# Tuning the density of ZrHf2CN (R3m) through the biaxial strain in the (0001) plane

This search seeks the biaxial strain in the (0001) plane for which the density of ZrHf2CN (R3m) equals 10.87 g/cm³ within 0.01 g/cm³. All runs are r2SCAN calculations in VASP. Only the settings -1.5, -1, -0.5 and 0 % are available for calculation.

The first run, at 0 %, gives 10.70 g/cm³. The search has so far given a value that is too low. We used the fact that stretching a crystal usually lowers its density to choose the next setting. That setting is -1 %. The result is 10.87 g/cm³. This result matches the target of 10.87 g/cm³ within the tolerance. The search ends here, after two runs.